## Finding the pressure that gives MgO (wurtzite) a chosen density

The question here is at which pressure the density of MgO (wurtzite) reaches 3.09 g/cm³, within 0.01 g/cm³. I answered it with PBEsol calculations in VASP 6.6.1. Runs are possible only at the following settings: 0, 1.5, 3, 4.5 and 6 GPa.

The first run, at 0 GPa, gives 2.83 g/cm³. So far the result is too low. Since pressure raises the density, the next setting should be 3 GPa. The run with 3 GPa gives 3.09 g/cm³. The result matches 3.09 g/cm³ within the tolerance. So the search stops after two runs.